The task in this entry is to find the strain along [110] under uniaxial stress at which the mean nearest-neighbour distance of ThRu2Ge2 (I4/mmm) comes to 2.632 Å, with a tolerance of 0.001 Å. I use PET-OMat-S in UPET 0.3.1. I can only run calculations at the following settings: -0.8, 0, +0.8 and +1.6 %.

I start at 0 % and obtain 2.627 Å. The value so far is too low. Since stretching a crystal usually moves its atoms apart, I move to +1.6 %, which gives 2.632 Å. The result falls inside the tolerance, and I stop the search at this point.